At what thickness of a film with (11-20) faces does ZnCdHgSe3 (P3m1) reach a minimum direct gap of 0.97 eV, to within 0.04 eV? Calculations with PBEsol in Quantum ESPRESSO answer this. We can run calculations at 4.2, 6.3, 8.4 and 10.5 Å and at no other settings.

Starting at 8.4 Å, the result is 1.12 eV.

Too high, then, and with one run there is no telling which direction helps. A run at 10.5 Å follows and yields 0.94 eV. This meets the target of 0.97 eV within the tolerance, so no further runs are needed.